**Progress report: biaxial strain in the (0001) plane and the density of NbWS4 (P-6m2)**

For NbWS4 (P-6m2), I want to know at which biaxial strain in the (0001) plane the density equals 5.86 g/cm³ to within 0.02 g/cm³. I run VASP 6.6.1 with rev-vdW-DF2 at a series of settings to find out. My runs are restricted to -1.6, -0.8, 0, +0.8 and +1.6 %.

At 0 % I get 6.03 g/cm³. The value so far was too high. Since stretching a crystal usually lowers its density, I moved to +0.8 %, on the side this points to, and obtained 5.95 g/cm³. From a straight line through the two most recent points, the target should be near +1.70 %. Running at +1.6 %, the closest available setting, gives 5.87 g/cm³. This is within the tolerance, so I stopped the search after three runs.